We search among 11 crystals of three elements for one with an effective electron mass of 0.6 mₑ. A difference of 0.1 mₑ is allowed. Each candidate is calculated in turn with optB88-vdW in CP2K 2026.2. The atomic positions and cells had been relaxed with PBE before these runs.

The table shows the minimum direct gap for each candidate. These values come from earlier calculations.

| candidate | structure | minimum direct gap (eV) |
|---|---|---|
| InBN2 | R3m | 0.8 |
| SrClF | P4/nmm | 5.9 |
| CsAu2Br3 | Cmcm | 1.4 |
| LiCuH2 | I-42d | 2.7 |
| HfSi4C5 | P3m1 | 1.2 |
| CsAu2Cl3 | Cmcm | 1.8 |
| ZrHfO4 | I4_1/a | 4.4 |
| Zr3Hf3N8 | Imm2 | 0.9 |
| Zr3Sn3N8 | Imm2 | 0.9 |
| MgCdTe2 | P3m1 | 0.9 |
| Si4SnC5 | R3m | 2.3 |

For crystals of three elements, earlier results link minimum direct gap and effective electron mass. Where the minimum direct gap is larger, the effective electron mass is mostly larger too. This helps us pick candidates. First we calculate Si4SnC5. Its effective electron mass is 0.3 mₑ. This is too low. So we pick a crystal with a larger minimum direct gap: ZrHfO4, with 4.4 eV. It gives 0.9 mₑ. This is too high. So we pick a crystal with a smaller minimum direct gap: LiCuH2, with 2.7 eV. It gives 0.6 mₑ. This crystal meets the target of 0.6 mₑ. The search ends after three runs.